## Search over share of Ge replaced by Sn for the target lattice parameter a of SiGe3O8 (P2/m)

This search looks for the share of Ge replaced by Sn at which the lattice parameter a of SiGe3O8 (P2/m) comes to 4.3516 Å, within 0.0100 Å, using r2SCAN in the unnamed plane-wave code. Our setup supports runs at 0, 33.3, 66.7 and 100 % only.

The first run, at 33.3 %, gives 4.4272 Å.
This is too high, and one run does not show which way to move, so the second run goes to 66.7 %. It gives 4.5305 Å.
From a linear estimate on the last two points, the target lies at about 9 %. The run at the nearest setting, 0 %, gives 4.3498 Å.
With the result inside the tolerance around the target of 4.3516 Å, the search finishes after three runs.